**Locating a crystal with a given minimum direct gap among films that contain silicon**

In this exercise, the minimum direct gap of 11 films that contain silicon is calculated one candidate at a time, using PBE in CP2K, until one comes within 0.100 eV of 2.454 eV. For each candidate the mean nearest-neighbour distance is known from earlier work, and the values are shown below.

```
candidate,crystal structure,film,mean nearest-neighbour distance (Å)
BaSiN2(001),Cmce,7.6 Å,1.960
Si2GeN4(010),P2_1/m,5.9 Å,1.698
SiO2(100),P4_12_12,5.0 Å,1.639
TaSi2BiO8(100),I-4m2,6.9 Å,1.731
Si2Ge2AsN3O2(100),–,"10 Å, As at the surface",1.759
Si2Ge2SbN3O2(100),–,"10 Å, Sb at the surface",1.821
Y2Si2O7(110),C2/m,16.1 Å,1.751
SiGeO4(110),I4_1md,8.6 Å,1.781
SiSn2C(11-20),P3m1,3.9 Å,2.200
SnGeSiC(11-20),P3m1,3.7 Å,2.004
SrAl2Si2(11-20),–,"8 Å, Sr at the surface",2.604
```

In earlier results for films that contain silicon, crystals with a larger mean nearest-neighbour distance have usually had a smaller minimum direct gap. The search makes use of this trend.

For SnGeSiC(11-20), the first candidate, the calculated minimum direct gap is 0.756 eV. Since the value is too low, we try Y2Si2O7(110), whose mean nearest-neighbour distance is smaller at 1.751 Å. The result is 4.280 eV. A linear estimate from the last two results suggests a mean nearest-neighbour distance of about 1.882 Å. Among those left, Si2Ge2SbN3O2(100) is nearest, with 1.821 Å. Its result is 1.028 eV. From a straight line through the two most recent results, we need a mean nearest-neighbour distance of about 1.790 Å. SiGeO4(110), with 1.781 Å, is the closest of the remaining candidates and gives 2.523 eV. As this falls within the tolerance, the search ends with this crystal, after four runs in total.